We look among 9 crystals of space group Imm2 for one whose estimated Vickers hardness is 3.65 GPa, to within 0.10 GPa. Each candidate is calculated separately with MACE-MPA-0 in MACE 0.3.16.

From earlier calculations, the formation energy of each candidate is already known:

| candidate | formation energy (eV/atom) |
|---|---|
| Al3In2As3P2 | -0.4057 |
| AlGa3InSb5 | -0.1497 |
| Al3Ga2AsN4 | -0.7832 |
| Al3B2Sb4As | 0.1418 |
| GaIn2Sb2P | -0.1432 |
| Ga2In3P5 | -0.2954 |
| GaIn2AsN2 | -0.0629 |
| Al4GaP5 | -0.5912 |
| Ga5Sb4As | -0.1844 |

Earlier results for crystals of space group Imm2 show that those with a higher formation energy mostly have a lower estimated Vickers hardness. That guides the choice here. First candidate: Ga5Sb4As. Its estimated Vickers hardness comes out at 3.92 GPa. Too high, so we go to a higher formation energy: AlGa3InSb5 (-0.1497 eV/atom), which gives 3.59 GPa. This crystal meets the condition, and the search ends here.